At which pressure does the lattice parameter a of LiO (P6_3/mmc) reach 3.091 Å, within 0.003 Å? We answer this with PBE calculations in VASP. Calculations can be done at 0, 1.5, 3, 4.5 and 6 GPa only, which sets the resolution of the answer.

The search begins at 3 GPa, which gives 3.121 Å. So far the result is too high. It is known that pressure usually shortens the lattice parameters. This points to 4.5 GPa as the next setting, which yields 3.104 Å. From the last two runs, a linear estimate gives 5.6 GPa. At 6 GPa, the closest available setting, the result is 3.089 Å. With this, the target is met and the search is complete.

Table of runs to date, in the order performed:

```
pressure (GPa)  a (Å)
3               3.121
4.5             3.104
6               3.089
```